There are 13 crystals of four elements to choose from. We look for one with an effective electron mass of 0.219 mₑ, within 0.030 mₑ. The effective electron mass is calculated with r2SCAN+rVV10 in VASP, one candidate at a time. Before these calculations, all structures were relaxed with r2SCAN. Previous calculations provide the band gap for all candidates. They are listed in the following table.

| candidate | band gap (eV) |
|---|---|
| ZnCd5SeS5 (P2) | 1.5 |
| Mg2ZnCdO4 (P4/mmm) | 0.8 |
| Ba2ZrTiO6 (P4/mmm) | 2.7 |
| Li2TiWO6 (P4/mmm) | 0.6 |
| La2ScAlO6 (C2/m) | 4.5 |
| SiGe2SnO8 (Pm) | 2.6 |
| TiSnPb2O6 (R3m) | 2.9 |
| GaInCdTe4 (P222) | 1.0 |
| Sr2ZrTiO6 (P4/mmm) | 2.8 |
| CsLaSn2O6 (P4/mmm) | 1.6 |
| Ca2ZrTiO6 (P4/mmm) | 2.9 |
| Ga2In4As3P3 (P3m1) | 0.4 |
| SrCaZr2O6 (I-42m) | 4.3 |

We know something about crystals of four elements from earlier results. Their band gap and effective electron mass mostly rise together. So a candidate with a larger band gap likely has a larger effective electron mass.

1. First comes Ba2ZrTiO6. The calculated effective electron mass is 0.668 mₑ.
2. This is too high. So we pick a crystal with a smaller band gap: Mg2ZnCdO4, with 0.8 eV. It gives 0.234 mₑ.

This is the crystal we were looking for. The search stops here.